r2SCAN+rVV10 calculations in the unnamed code, done one candidate at a time, are used to find which of 14 crystals that contain antimony has an effective hole mass within 0.040 mₑ of 1.780 mₑ.

For each candidate, the band gap is available from earlier calculations:

```
candidate             band gap (eV)
Sr2Ca2BiSbO (I4mm)             1.12
ScAlSb2O6 (R3m)                3.64
BiSbTe3 (R3m)                  0.49
Sb4Se3S3 (P2/m)                0.30
GaB2SbAs2 (P3m1)               0.54
Ga2GeSb2S7 (P3m1)              0.50
In6SbAs2P3 (P31m)              0.31
Sr2Sb2S3O2 (C2/m)              1.29
Sb2Te2S (R3m)                  0.73
ZrTiCo2Sb2 (P-4m2)             1.12
YNiSb (half-Heusler)           0.40
GeBiSb3Te7 (P3m1)              0.44
AlGa2SbAs2 (Pm)                0.66
Bi3SbTe5Se (Cm)                0.51
```

Earlier results for crystals that contain antimony show that those with a larger band gap mostly have a larger effective hole mass, and we use this to guide the choice. Sb4Se3S3 is the first candidate. Its result is 0.440 mₑ. The result is too low. Going to a larger band gap leads us to ScAlSb2O6 (band gap 3.64 eV), with a result of 1.801 mₑ. This matches the target of 1.780 mₑ within the tolerance, so this crystal is the one we were looking for, found after two runs.